The aim is to find the biaxial strain in the (110) plane that gives Na2S (antifluorite) a density of 2.06 g/cm³, to within 0.01 g/cm³. Runs with LDA in CP2K 2026.2 settle the question. Runs are available only at the following settings: -3, -1.5, 0, +1.5 and +3 %.

The search starts at 0 %, which gives 1.98 g/cm³. Going to -3 % is the natural next step, because the value is too low and stretching a crystal usually lowers its density. The run at -3 % gives 2.06 g/cm³. This result is close enough to the target of 2.06 g/cm³, and the search stops after two runs.